The aim is to find the biaxial strain in its plane at which the film height of Sb2Te2Se (single layer) reaches 7.344 Å, within 0.020 Å. Calculations with PBEsol in VASP 6.6.1 are used to answer this. Because the runs were restricted to -3, -1.5, 0, +1.5 and +3 %, intermediate settings are not considered here.

A first calculation is made at +3 % and gives 7.005 Å. Because the opening run at the extreme end of the range already produced a value below the target, the search could move in one direction only. At 0 % the result was 7.226 Å. A straight line through the last two runs reaches the target at about -1.6 %. The nearest available setting is -1.5 %, which gives 7.334 Å. The result is close enough to the target value of 7.344 Å, so the search ends after three runs.